## Setting share of In replaced by Al so that In3Ni2 (P-3m1) has the wanted lattice parameter c

Which share of In replaced by Al gives In3Ni2 (P-3m1) a lattice parameter c of 5.34 Å, within 0.02 Å? Each run is a PBE calculation in the unnamed plane-wave code. The available settings are 0, 22.2, 55.6, 77.8 and 100 %, and no runs can be made at other values.

Initial setting 22.2 % gives 5.22 Å. This is too low, but one point gives no direction. Trying 55.6 %, which gives 5.17 Å. The last step moved away from the target, so 0 %, on the other side, is next. It gives 5.35 Å. This meets the target within the tolerance, and no further runs are needed. An interpolation between runs gives about 1.7 % for exactly 5.34 Å.

The full set of runs follows, in order of execution.

| share replaced (%) | c (Å) |
|---|---|
| 22.2 | 5.22 |
| 55.6 | 5.17 |
| 0 | 5.35 |